For Sc3GaO6 (R3), we searched for the pressure that brings the effective electron mass to 1.80 mₑ, allowing a deviation of 0.01 mₑ, using LDA as implemented in Quantum ESPRESSO. Runs are available at 0, 4, 8 and 12 GPa and at no other settings.

The first run, at 8 GPa, gives 1.86 mₑ. Since the result is too high and one run alone does not show the direction, a second run followed at 4 GPa. It yields 1.80 mₑ. That result lies within the tolerance, and no further runs were needed. The search took two runs in total.